# Reaching a chosen transverse speed of sound in InAlN2 (R-3m) by adjusting biaxial strain in the (0001) plane

At which biaxial strain in the (0001) plane does the transverse speed of sound of InAlN2 (R-3m) reach 4.55 km/s, within 0.02 km/s? To answer this, calculations with PBEsol in Quantum ESPRESSO are run at several settings. The calculations, however, can only be carried out at -1, 0, +1 and +2 %, and at no other settings.

At 0 %, the initial run gives a value of 4.49 km/s. This is too low, and a single run does not tell us which way to move, so a second run is made at +2 %. It gives 4.24 km/s.

The last step went the wrong way, so the next run is at −1 %, on the other side. It gives 4.59 km/s. No available setting reaches the target. The two neighbouring settings −1 % and 0 % bracket 4.55 km/s, yet both results miss it by more than the tolerance. Of these, −1 % comes closest with 4.59 km/s, and a linear interpolation places the target at about −0.6 %.